Selection of a crystal of prescribed Fermi velocity from crystals of space group P4/mmm

For 13 crystals of space group P4/mmm, the Fermi velocity is computed candidate by candidate with LDA in GPAW 26.7.0 until one reaches 11.90 ×10⁵ m/s within 0.40 ×10⁵ m/s. Crystal structures were relaxed beforehand with PBE. The mean atomic mass of each candidate is known beforehand and listed below.

| candidate | mean atomic mass (u) |
|---|---|
| HfTiN2 | 63.59 |
| TiCrN2 | 31.97 |
| CdPbSeS | 107.66 |
| ZrHfN2 | 74.43 |
| ZrTiN2 | 41.78 |
| Zn2CuAg | 75.54 |
| GaInTeSe | 97.78 |
| AgAu | 152.42 |
| CoNiB2 | 34.81 |
| MnFe3 | 55.62 |
| NiCu | 61.12 |
| Ti2PN | 35.18 |
| Al2CoPt | 76.99 |

Among crystals of space group P4/mmm, previous calculations indicate that those with a higher mean atomic mass mostly have a higher Fermi velocity, which is used to select the next candidate.

The first candidate, CoNiB2, gives a Fermi velocity of 3.12 ×10⁵ m/s. The result is too low. Next is a crystal with a higher mean atomic mass: CdPbSeS, with 107.66 u. It gives 6.42 ×10⁵ m/s. The value falls short of the target. AgAu, whose mean atomic mass is higher at 152.42 u, is calculated next. It gives 12.06 ×10⁵ m/s. As this result lies within tolerance of the target value, this crystal is the one sought.